This section shows how the strain along [110] under uniaxial stress needed for a volume per atom of 10.40 Å³ in SiC (zinc blende) can be found by calculation. We accept a deviation of 0.01 Å³ and use PET-MAD-S 1.6 in UPET. The calculations can be carried out only at the following settings: 0, +0.8, +1.6 and +2.4 %.

A first calculation is made at 0 %. The result is 10.34 Å³. Our result is too low, and we use what is known to decide the next step. As stretching a crystal usually gives it more volume, the appropriate setting is +1.6 %. With it we obtain 10.46 Å³. A straight line through the last two results reaches the target at about +0.80 %. The nearest available setting is +0.8 %, which gives 10.40 Å³. With this result the target is met within the tolerance. In total the search required three runs.